Target: a volume per atom of 18.90 Å³ for ZrHfAs3Se (P4mm), within 0.04 Å³. Variable: biaxial strain in the (110) plane. Method: LDA in the unnamed plane-wave code. Runs can be made only at 0, +1, +2 and +3 %. Settings in between cannot be run.

The search begins at 0 %, with a result of 18.35 Å³. Because stretching a crystal usually gives it more volume and the current value is too low, the next setting to try is +1 %. This yields 18.63 Å³.

The last two runs define a straight line. It hits the target near +2.0 %. The run at +2 %, the nearest setting, gives 18.91 Å³. The target was 18.90 Å³. This result is within the tolerance, so the search ends.

The runs described so far are listed below in order.

```
strain (%)  volume per atom (Å³)
0                          18.35
1                          18.63
2                          18.91
```